## Adjusting the pressure to set the mean nearest-neighbour distance of Cs2PbO3 (Cmc2_1)

At which pressure does the mean nearest-neighbour distance of Cs2PbO3 (Cmc2_1) reach 2.4093 Å, within 0.0030 Å? We answer this with a series of TPSS calculations in VASP. Only the settings 0, 1, 2 and 4 GPa were available for the calculations, and any answer must be drawn from them.

A first calculation at 0 GPa gives 2.4318 Å. The value so far was too high. Because pressure usually brings the atoms closer together, the next run used 2 GPa, which gave 2.3936 Å. A linear estimate from the last two runs points to about 1.2 GPa, so we run at 1 GPa, the closest available setting, and obtain 2.4110 Å. With 2.4110 Å at 1 GPa, the target of 2.4093 Å is met, and the search ends after three runs.